PBE calculations in VASP are used to identify, among 13 crystals that contain boron, a crystal whose net spin moment per atom equals 0.318 μB within 0.040 μB. One candidate is calculated at a time. For each candidate, the density of states near the Fermi level obtained in earlier calculations is summarised in the table below.

| candidate | DOS within 0.2 eV of the Fermi level (states/eV per atom) |
|---|---|
| MnBC (P-6m2) | 0.31 |
| Mg2MnB6 (C2/m) | 0.30 |
| FeCoMo4B4 (P4/m) | 0.57 |
| ScVIr6B (F-43m) | 0.55 |
| VMnB2O6 (R-3) | 0.43 |
| Fe2B (I4/mcm) | 0.76 |
| FePdB2 (Amm2) | 0.39 |
| Mg2FeB6 (C2/m) | 0.31 |
| Fe2NiPdB2 (Fmm2) | 0.70 |
| Fe2NiPtB2 (Fmm2) | 0.71 |
| Fe2CoNiB2 (Fmm2) | 0.93 |
| CrFeBP (Pmn2_1) | 0.61 |
| MnMoB8 (P2/m) | 0.13 |

Earlier results for crystals that contain boron show that a higher density of states near the Fermi level mostly goes with a larger net spin moment per atom, and this trend is used to guide the choice of candidates. Calculation of the first candidate, Fe2NiPdB2, gives 0.723 μB. As the result is too high, VMnB2O6 is calculated next, its density of states near the Fermi level of 0.43 states/eV per atom being lower. It yields 0.600 μB. The value exceeds the target, so a candidate with a lower density of states near the Fermi level is chosen. For Mg2MnB6 (0.30 states/eV per atom), 0.299 μB is obtained. This result is within the tolerance, so this crystal was identified as the one sought.